The volume per atom of Mn2Cu2GeSb (Pmm2) depends on the biaxial strain in the (100) plane. The setting at which it reaches 14.510 Å³, within 0.020 Å³, is located here by calculations with PBEsol in VASP 6.6.1. Only the settings -1, 0, +1 and +2 % are accessible to calculation.

The search begins at 0 %, where the value obtained is 14.663 Å³.

The next run uses -1 % and gives 14.511 Å³. This setting was chosen because the value so far was too high, and stretching a crystal usually gives it more volume. The deviation from the target is within the tolerance, and the search ends here.